Among 11 crystals that contain nitrogen, we seek one with a maximum zone-centre phonon frequency without LO shift of 616.93 cm⁻¹ ± 10.00 cm⁻¹, computing candidates in turn with r2SCAN using the unnamed code.

Earlier calculations give the mean nearest-neighbour distance of each candidate:

\begin{tabular}{lr}
\hline
candidate & mean nearest-neighbour distance (Å) \\
\hline
ZnN (zinc blende) & 1.959 \\
Sc2InN3 (C2/c) & 2.235 \\
MgGeN2 (I-42d) & 1.922 \\
Al5InN6 (P31m) & 1.905 \\
Sc4InN5 (I4/m) & 2.208 \\
Zr3HfN4 (Cmmm) & 2.268 \\
Sc3AlGaN5 (Imm2) & 2.131 \\
Al3In2N5 (Immm) & 2.095 \\
Sc5InN6 (P-3m1) & 2.255 \\
HfSiN2O (P2\_1) & 1.738 \\
ZrTiN (Pmn2\_1) & 2.143 \\
\hline
\end{tabular}

Earlier results show that crystals that contain nitrogen with a larger mean nearest-neighbour distance mostly have a lower maximum zone-centre phonon frequency without LO shift. The selection follows this trend.

1. Al5InN6 is tried first, with a maximum zone-centre phonon frequency without LO shift of 775.29 cm⁻¹.
2. The result exceeds the target. Next is Sc3AlGaN5, with a larger mean nearest-neighbour distance of 2.131 Å, which yields 701.09 cm⁻¹.
3. The value is too high. Sc2InN3, with a larger mean nearest-neighbour distance (2.235 Å), gives 617.31 cm⁻¹.

This crystal is the one sought, and the search ends.